Using PBE in VASP 6.6.1, we searched for the share of Zr replaced by Hf giving a lattice parameter a of 3.606 Å for ZrO2 (P4_2/nmc), to within 0.001 Å. Runs were possible only at 0, 25, 50 and 75 %.

At 25 %, the first result was 3.614 Å.

Too high, with no direction known from one run: the next run was at 0 % and gave 3.623 Å.

A straight line through the last two runs reached the target at about 47 %. The nearest available setting was 50 %, which gave 3.606 Å.

It was within the tolerance, so the search stopped there.